Determination of the strain along [001] under uniaxial stress that sets the mean nearest-neighbour distance of MnNi3 (P4/mmm)

This section determines the strain along [001] under uniaxial stress for which MnNi3 (P4/mmm) has a mean nearest-neighbour distance of 2.4959 Å, with a tolerance of 0.0004 Å. The calculations were done with LAMMPS 22 Jul 2025 at the MEAM level. Calculations are available only at the following settings: -1.6, -0.8, 0, +0.8 and +1.6 %.

At +0.8 %, the calculated value is 2.4983 Å.

The last value is too high. Because stretching a crystal usually moves its atoms apart, the search moves to 0 %. The result there is 2.4960 Å.

This is within the tolerance, and the search ends.